**Mean nearest-neighbour distance of Zn4TeSe2S (P3m1) as a function of biaxial strain in the (0001) plane**

The aim is to establish the biaxial strain in the (0001) plane for which the mean nearest-neighbour distance of Zn4TeSe2S (P3m1) lies within 0.0009 Å of 2.4005 Å. To this end, runs at several settings were made with PBEsol+D3(BJ) in GPAW. Only the settings 0, +0.8, +1.6 and +2.4 % are accessible to calculation.

Starting at 0 %, one obtains 2.3943 Å. The value obtained so far is too low. Since stretching a crystal usually moves its atoms apart, the next run is made at +1.6 %, which gives 2.4070 Å. A straight line through the last two runs reaches the target at about +0.78 %. The nearest available setting is +0.8 %, which gives 2.4011 Å. The result is thus close enough to the target, and the search is complete after three runs.

For reference, every run is collected below in the order of execution.

\begin{tabular}{lr}
\hline
strain (\%) & mean nearest-neighbour distance (Å) \\
\hline
0 & 2.3943 \\
1.6 & 2.4070 \\
0.8 & 2.4011 \\
\hline
\end{tabular}